**Finding the pressure that gives TiNbSiC (P4/mmm) a target mean nearest-neighbour distance**

The question is at which pressure the mean nearest-neighbour distance of TiNbSiC (P4/mmm) reaches 2.3477 Å, within 0.0009 Å. I approached it with PET-MAD-S 1.6 calculations in UPET 0.3.1. The available settings are limited to 0, 1.5, 3 and 4.5 GPa, so the answer has to be taken from among these.

At 0 GPa, the calculation gives 2.3650 Å. At this point the result is too high. It is known that pressure usually brings the atoms closer together, so the search moves to 1.5 GPa. This gives 2.3591 Å. A straight line through the last two runs reaches the target at about 4.4 GPa. The nearest available setting is 4.5 GPa, which gave 2.3478 Å. That is close enough to the target of 2.3477 Å, and the search concludes after three runs.

For reference, the table below lists all runs described above, in the order in which they were made.

```
pressure (GPa)  mean nearest-neighbour distance (Å)
0                                            2.3650
1.5                                          2.3591
4.5                                          2.3478
```